Calculations with PBE+D3 in CP2K were used to determine at which biaxial strain in the (010) plane the minimum direct gap of In6Te2Se3S (Cm) comes to 0.220 eV, within 0.006 eV. Each structure entered these calculations after a prior relaxation with PBE+D3(BJ). Runs are available at -4.5, -3, -1.5 and 0 % and at no other settings, which means the setting in question can only be one of these.

A first calculation at 0 % yields 0.331 eV. The first run sat at one end of the available settings, and its value came out too high. That left settings on one side only, so the search moved to -3 %, which gave 0.267 eV.

A linear estimate from the last two results places the target near -5.2 %. The closest setting available is -4.5 %, where the value is 0.221 eV. The result is within the tolerance of the target, which concludes the search.